## Which strain along [1-100] under uniaxial stress gives SiO2 (P6_222) the wanted minimum direct gap

At which strain along [1-100] under uniaxial stress does the minimum direct gap of SiO2 (P6_222) come to 5.64 eV, within 0.01 eV? This was answered with PBEsol calculations in VASP 6.6.1. Runs were possible only at -4.5, -3, -1.5 and 0 %.

A first calculation at 0 % returned 5.72 eV. The search opened at an extreme setting. The value there exceeded the target, so the next run moved inward to -3 %, which yielded 5.64 eV. The tolerance was met at this point, and the search for 5.64 eV was complete.